Finding the biaxial strain in the (001) plane at which Al5GaAs2P4 (Cm) reaches a target mean nearest-neighbour distance

The question is at which biaxial strain in the (001) plane the mean nearest-neighbour distance of Al5GaAs2P4 (Cm) reaches 2.393 Å, within 0.002 Å. This can be answered with calculations using PBEsol in VASP. The set of settings is fixed at -2, -1, 0, +1 and +2 %, and runs outside that set are not possible.

The first run, at 0 %, gives 2.381 Å. The value so far is too low. Since stretching a crystal usually moves its atoms apart, the next setting to try is +1 %, which gives 2.388 Å.

A linear estimate based on the last two runs suggests +1.7 %. The closest setting is +2 %, and the calculation there gives 2.394 Å. That falls within the tolerance around the target, which ends the search.